**Setting the lattice parameter b of OsB2 (Pmmn) by varying the pressure**

We ask at which pressure the lattice parameter b of OsB2 (Pmmn) reaches 4.676 Å, within 0.003 Å. We answer this with r2SCAN calculations in VASP. Calculations are available only at 0, 4, 8 and 12 GPa.

The initial setting is 0 GPa. It yields 4.693 Å. The current result is too high. It is known that pressure usually shortens the lattice parameters. This points to 8 GPa, which yields 4.656 Å. Fitting a straight line to the last two points gives roughly 3.7 GPa. The nearest setting we can use is 4 GPa. It returns 4.674 Å. The target, 4.676 Å, is thus met within the tolerance. In total the search took three runs.